Search among crystals that contain sulfur for a target minimum direct gap

Among 12 crystals that contain sulfur, we looked for a minimum direct gap of 1.97 eV to within 0.04 eV, calculating one candidate at a time with HSE06@PBE in GPAW 26.7.0. Structure relaxation had been done in advance, with r2SCAN+D3(BJ).

Each candidate's mean atomic mass was available before the search:

| candidate | mean atomic mass (u) |
|---|---|
| ZrSnSeS3 (P3m1) | 64 |
| WSeS (Pm) | 98 |
| In2SeS (Pm) | 85 |
| W2SeS3 (P2/m) | 90 |
| MoSeS (P6_3mc) | 69 |
| ZrSnSe2S2 (P3m1) | 72 |
| Sn3Se5S (Cm) | 87 |
| Sb4Te4SeS (Cm) | 111 |
| ZrSnS4 (P-3m1) | 56 |
| Mo4Se5S3 (Cm) | 73 |
| W2Mo2SeS7 (Pm) | 72 |
| ZrSeS (P6_3mc) | 67 |

Earlier results had shown that, for crystals that contain sulfur, the mean atomic mass and minimum direct gap mostly move in opposite directions, a higher mean atomic mass going with a smaller minimum direct gap. This informed the choice. First calculated was WSeS, with a minimum direct gap of 1.70 eV. Since the result was too low, we chose W2SeS3, with a lower mean atomic mass (90 u). Its result was 1.95 eV. So this was the crystal in question, found after two runs.